### Searching among crystals with the half-Heusler structure for a given lattice parameter a

This section searches 11 crystals with the half-Heusler structure for a lattice parameter a of 6.7366 Å, with a tolerance of 0.0500 Å. The lattice parameter a is calculated for each candidate in turn, with SevenNet-0 in SevenNet 0.13.0. For each candidate, the mean atomic mass is already known:

| candidate | mean atomic mass (u) |
|---|---|
| MgHgBi | 144.6 |
| NiPtSi | 94.0 |
| LuNiSb | 118.5 |
| CeSO | 62.7 |
| AlInPd | 82.7 |
| CoNiSi | 48.6 |
| ZrPtGe | 119.6 |
| NbNiSi | 59.9 |
| KInRh | 85.6 |
| MnRhSb | 93.2 |
| TiNiSb | 76.1 |

In earlier results for crystals with the half-Heusler structure, mean atomic mass and lattice parameter a have mostly risen together, a higher mean atomic mass going with a larger lattice parameter a. This helps decide which candidate to try.

Starting with NbNiSi, the lattice parameter a comes out at 5.6619 Å.

The result is below the target. The next candidate, ZrPtGe, has a higher mean atomic mass of 119.6 u and gives 6.2103 Å.

Since the value is too low, the search turns to a higher mean atomic mass, choosing MgHgBi (144.6 u). It gives 7.0217 Å.

The search ended without a match. Judging by the results so far and the rule that guided the search, the wanted crystal should have a mean atomic mass between 119.6 u and 144.6 u, but none of the untried candidates falls in that range. The closest result was that of MgHgBi, at 7.0217 Å.